The target is a mean nearest-neighbour distance of 2.50 Å, with a tolerance of 0.03 Å, among 13 crystals of space group I4/mmm. Each candidate is calculated in turn with rev-vdW-DF2 in CP2K.

For each candidate, the table gives the mean atomic mass, which is known beforehand.

| candidate | mean atomic mass (u) |
|---|---|
| ZrCo2Si2 | 53 |
| CdHg2 | 171 |
| MgN2 | 17 |
| NbPt2 | 161 |
| SrAg2Si2 | 72 |
| Al2Cd | 55 |
| TaAs2 | 110 |
| NbW2 | 154 |
| AlAu2 | 140 |
| ZrAu2 | 162 |
| NiCu2 | 62 |
| Zr4CN2 | 58 |
| Pt2Si | 139 |

For crystals of space group I4/mmm, earlier results suggest that the mean nearest-neighbour distance is mostly larger where the mean atomic mass is higher. Candidates are chosen with this in mind.

1. The search begins with Zr4CN2, which gives 2.27 Å.
2. With the result too low, SrAg2Si2 follows, having a higher mean atomic mass of 72 u. It gives 2.65 Å.
3. A linear estimate from the last two results gives a mean atomic mass of about 66 u. With 62 u, NiCu2 is the closest of the remaining crystals, and it yields 2.51 Å.

This is the crystal that was looked for, so the search ends here.